Ca (fcc): setting the volume per atom by changing the biaxial strain in the (111) plane

This search looks for the biaxial strain in the (111) plane at which the volume per atom of Ca (fcc) comes to 39.51 Å³, within 0.09 Å³. Each run uses PBE in SIESTA. Only the values -1, 0, +1 and +2 % can be sampled in the calculations.

We start at 0 %. The result is 40.08 Å³. The value is too high at this point. We moved to -1 %, since stretching a crystal usually gives it more volume. The new value is 39.47 Å³. This meets the target of 39.51 Å³ within the tolerance. The search ends.